## Adjusting the c-axis Drude plasma energy of Ti2N (rutile) by biaxial strain in the (001) plane

At which biaxial strain in the (001) plane does Ti2N (rutile) have a c-axis Drude plasma energy of 5.063 eV, within 0.020 eV? Calculations with PBEsol in the unnamed code provide the answer. Runs exist for 0, +1.2, +2.4 and +3.6 % and for no other settings, so the question has to be answered on this grid.

The first run, at +2.4 %, gives 4.814 eV. We are below the target, and with only one run the way forward is not clear. At +1.2 % the value is 4.904 eV. A straight line through the last two runs reaches the target at about -0.9 %. The nearest setting available is 0 %, which gives 5.057 eV. This result is close enough to the target of 5.063 eV, and the search stops after three runs.

The table below lists every run described above, in the order in which it was made.

\begin{tabular}{lr}
\hline
strain (\%) & c-axis Drude plasma energy (eV) \\
\hline
2.4 & 4.814 \\
1.2 & 4.904 \\
0 & 5.057 \\
\hline
\end{tabular}